## Screening crystals that contain sulfur for a given elastic constant C13

Among 11 crystals that contain sulfur, one with an elastic constant C13 of 32.4 GPa, within 1.0 GPa, is sought. Calculations use Stillinger-Weber in LAMMPS 22 Jul 2025, for one candidate at a time.

The table below gives the mean nearest-neighbour distance of every candidate. These values come from earlier calculations.

\begin{tabular}{lr}
\hline
candidate & mean nearest-neighbour distance (Å) \\
\hline
Hg5TeSe2S2 (I-4m2) & 2.605 \\
Cd5HgSe3S3 (P3m1) & 2.559 \\
Cd2HgS3 (P3m1) & 2.528 \\
Zn4CdS5 (R3m) & 2.350 \\
Zn6Se5S (P3m1) & 2.426 \\
Zn2CdHgS4 (P3m1) & 2.387 \\
Zn6TeS5 (P3m1) & 2.366 \\
Zn6TeS5 (P31m) & 2.379 \\
Hg8Te4SeS3 (P3m1) & 2.616 \\
Cd5Te2SeS2 (R3m) & 2.613 \\
Zn5Hg2TeS6 (R3m) & 2.403 \\
\hline
\end{tabular}

In earlier results for crystals that contain sulfur, the mean nearest-neighbour distance and the elastic constant C13 mostly move in opposite directions. A larger mean nearest-neighbour distance thus points to a lower elastic constant C13. This guides the choice.

The search begins with Cd2HgS3, which gives an elastic constant C13 of 36.8 GPa. This lies above the target. We therefore try Cd5HgSe3S3, whose mean nearest-neighbour distance is larger, at 2.559 Å. Its result is 32.2 GPa. This is the crystal that was sought.